For Al2GaInSe6 (P-3m1), which biaxial strain in the (10-10) plane gives a density of 5.09 g/cm³, within 0.01 g/cm³? We answer this with calculations in VASP 6.6.1, using PBE+D3(BJ). Calculations can be run only at the following settings: -1.5, 0, +1.5 and +3 %.

Starting at +1.5 %, we obtain 4.95 g/cm³. So far the result is too low. Given that stretching a crystal usually lowers its density, the setting on the side indicated is 0 %, and it yields 5.02 g/cm³. Drawing a straight line through the last two results, we expect the target at about -1.5 %. The nearest setting we can use is -1.5 %. It gives 5.09 g/cm³. That meets the target: at -1.5 % the result is 5.09 g/cm³, found after three runs.